To find the thickness of a film with (10-10) faces that gives BN (wurtzite) an electron affinity of 2.590 eV (within 0.002 eV), I ran GPAW with PBE at several settings. The calculations can only be done at 6.6, 11.1, 15.5 and 19.9 Å, so those are the values to pick from.

I started at 6.6 Å. That gave 1.292 eV. The first run used a setting at one end of the range, and its value was too low. So only settings on one side are left. Next I tried 15.5 Å. It gives 2.597 eV.

6.6 Å and 15.5 Å give results on either side of the target. So I went to 11.1 Å in between, which gave 2.591 eV. This lies within the tolerance of the target. The search took three runs.